## The minimum optical phonon frequency of crystals of space group I-4 and the search for a wanted value

The target is a minimum optical phonon frequency of 101.0 cm⁻¹, with a tolerance of 4.0 cm⁻¹, and the candidates are 9 crystals of space group I-4. Their minimum optical phonon frequency is calculated one by one with SevenNet-l3i5 in SevenNet.

For each candidate, the bulk modulus is already known from earlier calculations. These values are listed below.

| candidate | bulk modulus (GPa) |
|---|---|
| AlGaCdTe4 | 24 |
| Hf2SiGeO8 | 225 |
| Mg4NbInO8 | 81 |
| Si4PbC5 | 180 |
| YGaCu2S4 | 63 |
| HfSi4C5 | 192 |
| ZnIn2S4 | 33 |
| MgBeSi2As4 | 65 |
| Sc2CdTe4 | 21 |

Earlier results for crystals of space group I-4 indicate that a higher bulk modulus mostly goes together with a higher minimum optical phonon frequency. The choice of candidates was based on this.

For MgBeSi2As4, the first candidate, the minimum optical phonon frequency is 79.6 cm⁻¹. As this is below the target, the next candidate is Mg4NbInO8, whose bulk modulus of 81 GPa is higher. Its calculation yields 99.8 cm⁻¹. Since this lies within the tolerance, the crystal in question is the one sought, and the search stops after two runs.